Dependence of the transverse strain of Sr2ZrRuO6 (C2/m) on strain along [100] under uniaxial stress

This section finds, by PBE calculations in SIESTA 5.4.2, the strain along [100] under uniaxial stress at which the transverse strain of Sr2ZrRuO6 (C2/m) comes within 0.04 % of −0.23 %. Calculations are available only at -1.5, -0.75, +0.75 and +1.5 %.

At +1.5 %, the calculation yields −0.44 %.

The result is too low. The next setting, −0.75 %, was taken on the side indicated by the fact that a crystal that is stretched in one direction usually shrinks across it. It gave 0.22 %.

A straight line through the last two runs reaches the target at about +0.78 %. The nearest available setting is +0.75 %, which gives −0.22 %.

This satisfies the tolerance for the target value −0.23 %, and the search ends after three runs.

All runs described above are listed below in the order in which they were carried out.

| strain (%) | transverse strain (%) |
|---|---|
| 1.5 | −0.44 |
| −0.75 | 0.22 |
| 0.75 | −0.22 |